# Choosing the biaxial strain in the (0001) plane for a set band gap in AcN (wurtzite)

At which biaxial strain in the (0001) plane does the band gap of AcN (wurtzite) reach 0.344 eV, within 0.004 eV? Calculations with r2SCAN in the unnamed code answer this. The available settings are limited to -0.75, 0, +0.75 and +1.5 %.

The first run, at 0 %, gives 0.317 eV. The result is too low, and one run cannot show the direction. So the next run is at -0.75 %, which gives 0.297 eV.

The linear estimate from the last two runs is about +1.01 %. The next run uses the nearest available setting, +0.75 %, and gives 0.345 eV. This meets the target of 0.344 eV. The search took three runs.